Target mean nearest-neighbour distance for AlIn4As2P3 (R3m) and the biaxial strain in the (0001) plane that yields it

For AlIn4As2P3 (R3m), the biaxial strain in the (0001) plane is changed until the mean nearest-neighbour distance comes to 2.4993 Å, within 0.0010 Å. Method: GFN1-xTB. Program: tblite 0.8.0. Runs are available only at -2.4, -1.6, -0.8 and 0 %.

Starting at 0 % gives 2.5148 Å. So far the value is too high. The search moves to −1.6 % because stretching a crystal usually moves its atoms apart. Result: 2.5021 Å. The last step moved toward the target but stopped short. A run further on, at −2.4 %, gives 2.4960 Å. Settings −2.4 % and −1.6 % bracket the target of 2.4993 Å. Both miss the tolerance. −1.6 % comes closest, with 2.5021 Å. The target would be reached at about −1.97 % on a straight line between them.